Tuning the minimum direct gap of C (P6_3/mmc) by thickness of a hydrogen-capped film with (10-11) faces

This section finds the thickness of a hydrogen-capped film with (10-11) faces at which the minimum direct gap of C (P6_3/mmc) comes to 3.0 eV, within 0.1 eV, using calculations with PBE+D3 in VASP. The calculations start from structures that had already been relaxed with PBE. Calculations are available only at 4.8, 8.7, 12.5 and 16.4 Å.

A first run at 8.7 Å yields 2.4 eV. This is below the target. One run does not show which way to go, so a second run is made at 16.4 Å. It gives 2.1 eV. The direction was wrong, so the search turns around to 4.8 Å. It gives 3.0 eV. Since the value is now within the tolerance, no further runs are needed. The search took three runs in all.